The aim is to identify, among 12 crystals that contain hafnium, one with a density of states near the Fermi level of 0.23 states/eV per atom within 0.02 states/eV per atom. The candidates are calculated one after the other with PBEsol in VASP. Values of the volume per atom are available from earlier calculations for all candidates and are summarised in the following table.

```
candidate	structure	volume per atom (Å³)
HfMo3N4	P-3m1	10.209
BaHfFeO4	I4mm	13.132
HfMoSi	Ima2	16.019
La2HfCoO6	P4/mmm	12.382
Hf3TiB4	Cmmm	13.159
HfTiCuBi3	Pmm2	21.881
HfSi3CN3	P4mm	9.370
CeHfN2	P4/mmm	13.393
HfTiTaN3	Imm2	10.432
ZrHfNb2Si4	Pmmm	16.317
Hf3MoC4	R-3m	11.618
ZrHf3C4	Cmmm	12.341
```

For crystals that contain hafnium, a larger volume per atom has mostly been found to go with a higher density of states near the Fermi level in earlier results, and the choice of the next candidate is guided accordingly. The calculation is first performed for HfMo3N4, yielding a density of states near the Fermi level of 0.36 states/eV per atom. A crystal with a smaller volume per atom is needed because the last value is too high. The choice falls on HfSi3CN3 (volume per atom 9.370 Å³), which gives 0.25 states/eV per atom. With this, the crystal that was sought has been found.